This search looked for the share of Ga replaced by Al that brought the volume per atom of Ga2AsN (P-4m2) to 17.16 Å³, within 0.06 Å³, using PET-OMat-S calculations in UPET 0.3.1. Runs were possible only at 0, 25, 50, 75 and 100 %.

The starting point was 100 %, where the value came out as 16.00 Å³. The value from the first run, made at the edge of the available settings, was too low. This left settings on one side only. 75 % came next and gave 16.32 Å³. From the last two runs, a linear estimate placed the target near 9 %. The closest setting that could be used was 0 %, where the value was 17.13 Å³. Since this lay within the tolerance, the search was complete.

The table below gives the full list of runs described above, ordered as they were made.

| share replaced (%) | volume per atom (Å³) |
|---|---|
| 100 | 16.00 |
| 75 | 16.32 |
| 0 | 17.13 |